The aim of this search is to find which of 8 crystals that contain cadmium has a band gap of 1.419 eV, within 0.100 eV. The band gap is calculated for one candidate at a time with r2SCAN in VASP. Prior to these calculations, the crystal structures had been relaxed with PBEsol.

The table below gives the known mean atomic mass for every candidate.

```json
[
  {"candidate": "Zn2CdHgS4", "structure": "Cm", "mean atomic mass (u)": 71.5},
  {"candidate": "Mg2CdO3", "structure": "C2/m", "mean atomic mass (u)": 34.8},
  {"candidate": "MgCdTeSe", "structure": "P4/mmm", "mean atomic mass (u)": 85.8},
  {"candidate": "CdHg2Te2Se", "structure": "Imm2", "mean atomic mass (u)": 141.3},
  {"candidate": "CdSn3TeS3", "structure": "Pmm2", "mean atomic mass (u)": 86.5},
  {"candidate": "CdAgC12", "structure": "P6/mmm", "mean atomic mass (u)": 26.0},
  {"candidate": "CdSO4", "structure": "Pmn2_1", "mean atomic mass (u)": 34.7},
  {"candidate": "ZnCdO2", "structure": "P3m1", "mean atomic mass (u)": 52.4}
]
```

Among crystals that contain cadmium, earlier results indicate that a higher mean atomic mass mostly goes with a smaller band gap. The selection of candidates is guided accordingly.

The search started from Mg2CdO3, for which the calculated band gap is 2.624 eV. Because the result is too high, a candidate with a higher mean atomic mass followed, namely Zn2CdHgS4 with 71.5 u. The calculated value is 1.361 eV. This identifies the crystal sought, and no further candidates need to be examined.